For Pt (fcc), we look for the pressure at which the volume per atom equals 14.47 Å³ within 0.03 Å³. Each run uses AM05 in Quantum ESPRESSO. Our calculations admit no settings other than 0, 5, 10 and 15 GPa.

The search opens with a run at 0 GPa. It yields 14.93 Å³. The value so far is too high. Since pressure lowers the volume per atom, the next run moves to 10 GPa, which gives 14.46 Å³.

This lies within the tolerance, and the search ends after two runs. An interpolation between the runs puts the exact value of 14.47 Å³ near 9.79 GPa.